Search over pressure for a given lattice parameter a of In8SiGeO16 (P-1)

The question is which pressure brings the lattice parameter a of In8SiGeO16 (P-1) to 6.338 Å, with a tolerance of 0.008 Å. It is answered with MACE-MPA-0+D3(BJ) calculations in MACE 0.3.16. Results can be obtained for 0, 2, 4 and 6 GPa, and for no setting in between or beyond.

The first run, at 2 GPa, gives 6.394 Å.
So far the result is too high. It is known that pressure usually shortens the lattice parameters. This points to 6 GPa as the next setting, and it gives 6.307 Å.
Fitting a straight line to the last two results puts the target near 4.6 GPa. The run is made at 4 GPa, the nearest available setting, giving 6.341 Å.
This run is within the tolerance. No further settings are tried.